Here the goal is a maximum zone-centre phonon frequency without LO shift of 265.47 cm⁻¹ for SeSI4 (Cmmm), within 0.60 cm⁻¹, and the setting to vary is pressure. All runs use rev-vdW-DF2 in VASP 6.6.1. The available runs are at 0, 0.5, 1 and 2 GPa, and computing at any other setting was not possible.

A first run at 0 GPa yields 262.81 cm⁻¹.
With the first run at the end of the range already too low, the search could only move one way. Running 1 GPa gave 268.73 cm⁻¹.
From a linear estimate through the last two runs, the target should be near 0.45 GPa. The closest available setting, 0.5 GPa, gives 265.88 cm⁻¹.
That matches 265.47 cm⁻¹ within tolerance, so the search is done.